To find the pressure that gives CSO (R3m) an effective electron mass of 1.315 mₑ (within 0.010 mₑ), I ran a series of HSE06+D3 calculations in VASP. Runs can be set up at 0, 1.5, 3 and 4.5 GPa, but not at any setting other than these.

The first run, at 0 GPa, gives 1.478 mₑ.

The first run used a setting at one end of the range, and its value came out too high. That leaves only the settings on one side, so the next run uses 3 GPa. It gives 1.255 mₑ.

A straight line through the last two runs reaches the target at about 2.2 GPa. The nearest available setting is 1.5 GPa, which gives 1.316 mₑ.

That counts as a match for the target, and the search is finished after three runs.